### Finding the strain along [010] under uniaxial stress that gives W7Mo (C2/m) a chosen volume per atom

Our question is at what strain along [010] under uniaxial stress the volume per atom of W7Mo (C2/m) reaches 15.964 Å³, allowing a tolerance of 0.010 Å³. To answer it, we run calculations with PBE in GPAW. Only -1.6, -0.8, 0, +0.8 and +1.6 % are available as settings for the runs, and any answer must be chosen from among them.

The first run is made at −0.8 % and gives a value of 16.017 Å³. Since the result so far is too high and since stretching a crystal usually gives it more volume, the sensible next step is −1.6 %. Running it gives 15.967 Å³. That result is close enough to the target, 15.964 Å³, and the search ends after two runs.